**Dependence of the band gap of BiSbTeSe2 (P2/m) on share of Se replaced by S**

The aim is to find the share of Se replaced by S at which the band gap of BiSbTeSe2 (P2/m) reaches 0.512 eV, within 0.020 eV. Calculations with LDA in CP2K are used to answer this. Calculations are available only at 0, 25, 50, 75 and 100 %, so the question can be answered only for these settings.

At 25 %, the initial calculation yields 0.284 eV. Too low a value after one run leaves the direction open, so 75 % is tried next and gives 0.444 eV.

A linear estimate based on the last two results gives about 96 %. At 100 %, the nearest available setting, the value is 0.507 eV. Since the target of 0.512 eV is met within the tolerance, the search stops here.